Searching films with (11-20) faces for a crystal with a given ionisation energy

The search covers 10 films with (11-20) faces and stops at one whose ionisation energy is 5.674 eV, within 0.040 eV. Calculations use r2SCAN in the unnamed code, one candidate per run.

For each candidate, the band gap is already known from earlier calculations:

| candidate | crystal structure | film | band gap (eV) |
|---|---|---|---|
| Ga2InAs2P(11-20) | P3m1 | 6.2 Å | 0.68 |
| InBPN(11-20) | P3m1 | 5.1 Å | 0.67 |
| ZnCdO2(11-20) | P3m1 | 10.1 Å | 0.99 |
| AlGa4P5(11-20) | R3m | 7.7 Å | 1.55 |
| AlBN2(11-20) | R3m | 8.5 Å | 3.02 |
| Al4GaSb5(11-20) | R3m | 4.3 Å | 1.65 |
| MgGaInO4(11-20) | R3m | 5.0 Å | 2.10 |
| PbTe(11-20) | NiAs type | 9.0 Å | 0.91 |
| Cd4TeS3(11-20) | R-3m | 7.8 Å | 0.62 |
| SrCuAs(11-20) | P6_3/mmc | 6.3 Å | 0.45 |

In films with (11-20) faces, the ionisation energy is mostly higher when the band gap is larger, as earlier results show. The search uses this trend to pick candidates.

The first candidate is MgGaInO4(11-20), with an ionisation energy of 5.978 eV. The result is too high, so the next candidate has a smaller band gap: AlGa4P5(11-20), with 1.55 eV. It gives 5.695 eV. The result is close enough to the target, and the search stops at this crystal.